Calculations with PBE in VASP 6.6.1 determine the strain along [100] under uniaxial stress at which the volume per atom of Mg3ZnO4 (Imm2) comes to 11.480 Å³, within 0.005 Å³. Settings other than -2, -1, 0, +1 and +2 % are not available.

Starting at 0 % gives 11.457 Å³.

With the value too low and given that stretching a crystal usually gives it more volume, the next run uses +2 %. It gives 11.504 Å³.

A straight line through the last two runs reaches the target at about +1.0 %. The nearest available setting, +1 %, gives 11.482 Å³.

The result is within the tolerance, so the search stops here, after three runs.